This memo records a search for the shear strain between [001] and [010] at which PtRu2 (C2/m) has a mean nearest-neighbour distance of 2.614 Å, within 0.002 Å, using r2SCAN in GPAW. Calculations can be carried out for 0, +2.25, +4.5 and +6.75 % only, and at no other setting.

Run 1 at 0 %: 2.625 Å. First run at an extreme setting: value too high. Remaining settings are all on one side. Next run: +4.5 %, result 2.603 Å. From a straight line through the two latest results, the target falls at roughly +2.3 %. The closest available setting is +2.25 %. It yields 2.614 Å. This satisfies the tolerance, so no further runs are needed. Total: three runs.